**Which of the crystals that contain oxygen has the wanted density**

The question here is which of 9 crystals that contain oxygen has a density of 6.3 g/cm³, within 0.1 g/cm³. The density is calculated with SevenNet-l3i5 in SevenNet, one candidate at a time.

Before the search, we already know the mean atomic mass of each candidate, as listed below.

```
candidate  structure  mean atomic mass (u)
NaLaZr2O6       Pmm2                    44
KTa2HO6           R3                    50
SnSiO4         F-43m                    35
SrTiAl2O6        R32                    29
SrCeNiO4        I4mm                    50
TiGe2S2O4         P1                    36
BaSrIrO4        I4mm                    69
Sr4V3O10      I4/mmm                    39
Sr2ZrHfO6       C2/m                    54
```

The choice is guided by what earlier results show for crystals that contain oxygen: where the mean atomic mass is higher, the density is mostly higher as well.

The first candidate is SnSiO4, whose density comes out at 2.6 g/cm³. Too low. Moving to a higher mean atomic mass, the search takes Sr2ZrHfO6, at 54 u, which returns 6.3 g/cm³. The search therefore ends with this crystal.